Calculations with PBE+D3(BJ) in GPAW are made for one candidate at a time to find which of 13 crystals of space group Pm has a density of states near the Fermi level of 0.581 states/eV per atom to within 0.010 states/eV per atom.

The mean nearest-neighbour distance of each candidate is known from earlier calculations and is listed below.

| candidate | mean nearest-neighbour distance (Å) |
|---|---|
| Re2SeS3 | 2.408 |
| HfSnTe2Se2 | 2.745 |
| HfMoS4 | 2.444 |
| GaSbTeSe2 | 2.740 |
| TaPtAs2Br2 | 2.581 |
| ZrPtTe2Se2 | 2.613 |
| HfPtTe2S2 | 2.532 |
| TiMoS4 | 2.398 |
| ZrVTe2Se2 | 2.618 |
| ZrHfTe2S2 | 2.649 |
| VBiAs2Cl2 | 2.490 |
| NbWSe2S2 | 2.474 |
| LuNbSe6 | 2.595 |

Guiding rule, from earlier results for crystals of space group Pm: the mean nearest-neighbour distance and the density of states near the Fermi level mostly move in opposite directions, so a larger mean nearest-neighbour distance points to a lower density of states near the Fermi level.

ZrHfTe2S2 is calculated first and gives 0.212 states/eV per atom.

The result is too low. TiMoS4, with a smaller mean nearest-neighbour distance (2.398 Å), follows and gives 0.578 states/eV per atom.

This is the crystal that was looked for, and the search ends.